Calculations with PBE in FLEUR locate the thickness of a film with (110) faces at which the density of states near the Fermi level of MgAu (CsCl type) comes to 0.298 states/eV per atom, accepting a deviation of 0.006 states/eV per atom. All crystal structures are relaxed beforehand with PBEsol. We compute this quantity only at 6.9, 11.5, 16.1 and 20.8 Å.

A first calculation at 11.5 Å gives 0.333 states/eV per atom. This is too high, and a single run does not show which way to go, so we add a second run at 6.9 Å, which gives 0.414 states/eV per atom. Going to the other side, to 16.1 Å, gives 0.321 states/eV per atom, as the previous step moved the wrong way. We continue in the same direction to 20.8 Å, because the last step did not go far enough, and obtain 0.302 states/eV per atom. This run satisfies the tolerance and completes the search.